Which of 9 crystals that contain nitrogen has a density of 3.3 g/cm³, within a tolerance of 0.5 g/cm³? To answer this, the density of individual candidates is calculated in turn with PBEsol+D3(BJ) in VASP 6.6.1. Each candidate is listed below together with its mean atomic mass, which is already known.

```
candidate,structure,mean atomic mass (u)
TaN,CsCl type,97.48
BN,wurtzite,12.41
LuN,rock salt,94.49
TaN,NiAs type,97.48
ScTaN,P-3m1,79.97
GeCN2,R-3m,28.16
PbHNO4,P1,40.89
TaN,P-62m,97.48
AlN,rock salt,20.49
```

Earlier results for crystals that contain nitrogen show that those with a higher mean atomic mass mostly also have a higher density. This tendency guides the choice of candidates here. The calculation for ScTaN, taken first, gives 9.9 g/cm³. To lower the result, a candidate with a lower mean atomic mass is selected, namely PbHNO4 (40.89 u). It yields 5.2 g/cm³. A linear estimate from the last two results puts the target near a mean atomic mass of 25.09 u. The closest remaining candidate is GeCN2 (28.16 u), which yields 3.4 g/cm³. With this result, the crystal sought has been found, the target of 3.3 g/cm³ having been met after three runs.